The task here is to find, among 13 crystals of two elements, a crystal whose Young's modulus is 116.55 GPa within 20.00 GPa. Each candidate is calculated in turn with LDA in Quantum ESPRESSO 7.5. Earlier calculations provide the mean nearest-neighbour distance of every candidate. These values are collected in the following table.

\begin{tabular}{lrr}
\hline
candidate & structure & mean nearest-neighbour distance (Å) \\
\hline
MgTe & wurtzite & 2.757 \\
BP & wurtzite & 1.940 \\
LaS & rock salt & 2.884 \\
VFe & CsCl type & 2.431 \\
BeTe & zinc blende & 2.407 \\
ScN & rock salt & 2.214 \\
CoSi2 & fluorite & 2.284 \\
InN & zinc blende & 2.138 \\
SnC & zinc blende & 2.165 \\
AuBr & rock salt & 2.782 \\
CuRu & CsCl type & 2.503 \\
SnSe & rock salt & 2.946 \\
WN & WC type & 2.171 \\
\hline
\end{tabular}

Earlier results for crystals of two elements show that those with a larger mean nearest-neighbour distance mostly have a lower Young's modulus. We use this to guide the choice among the candidates.

Our first calculation is for WN, and the result is 502.86 GPa.

We are above the target, so a crystal with a larger mean nearest-neighbour distance comes next. For SnSe, with 2.946 Å, the value is 86.86 GPa.

The linear estimate from the last two results is a mean nearest-neighbour distance of about 2.891 Å. Among the remaining crystals, LaS, with 2.884 Å, is nearest, and its value is 117.30 GPa.

This is close enough to the target of 116.55 GPa, so this is the crystal we set out to find.